The task is to find the biaxial strain in the (010) plane at which EuZnSiSe4 (Ama2) has an in-plane stress of -0.376 GPa, within 0.070 GPa. Calculations with LDA, run in VASP, provide the answer. The available runs cover -1, -0.5, +0.5 and +1 % and nothing in between.

The search opens at -1 %, where the result is -0.780 GPa. It is known that more stretching needs more tensile stress. With the current value too low, the search moves to +0.5 % and obtains 0.370 GPa. Drawing a straight line through the last two points puts the target near -0.47 %. The closest setting we can use is -0.5 %, and it yields -0.376 GPa. The value meets the target of -0.376 GPa within the tolerance. The search is complete after three runs.